Our question: among 13 crystals that contain tellurium, which one has a density of 5.5 g/cm³, to within 0.2 g/cm³? Each candidate is calculated separately with PBE in VASP. The table below gives the mean atomic mass of each candidate, which we know beforehand.

```
candidate,mean atomic mass (u)
Be3Te2Se (P6_3mc),60
Pt2Te (P4/mmm),173
ZnTe3O (P6/mmm),93
GaGeTe (P4/mmm),90
ZnBe2Te3 (P6_3mc),78
Mg5NiTe6 (P-4m2),79
Zn5CdTe6 (P-4m2),100
SiSbTe2 (P-3m1),101
ScSbTe4 (F-43m),113
ScTeI4 (P-6m2),113
MgCd2TeSe2 (P-3m1),89
Sc3Te2 (P6/mmm),78
PtTe2 (cubic Laves),150
```

Earlier results tell us something helpful about crystals that contain tellurium: those with a higher mean atomic mass mostly have a higher density. We let this guide the search.

We start with Mg5NiTe6. The calculation gives 4.0 g/cm³. To bring the value up toward the target, we try ZnTe3O, with a higher mean atomic mass of 93 u. The result is 6.1 g/cm³. A linear estimate from the last two results suggests a mean atomic mass of about 89 u. Among the crystals still left, MgCd2TeSe2 is nearest, at 89 u. Its result is 4.9 g/cm³. Too low. The next candidate should have a higher mean atomic mass, so we take GaGeTe, at 90 u, and get 5.6 g/cm³. This crystal matches the target closely enough, and the search is complete.